**Step by step: setting the lattice parameter a of W2Mo3 (R-3m) with the pressure**

Here we search for the pressure that gives W2Mo3 (R-3m) a lattice parameter a of 2.99 Å, to within 0.01 Å. The calculations are done with PET-OMAD-S, using UPET. We cannot choose any setting we like here. The only ones we can run are 0, 2.5, 5 and 10 GPa.

As a starting point we choose 5 GPa, and the calculation gives 2.96 Å.

At this point the result is too low. Here a basic fact helps us: pressure usually shortens the lattice parameters. Following it, we choose 0 GPa for the next run and obtain 2.99 Å. Because this is within the tolerance, the search is finished after two runs.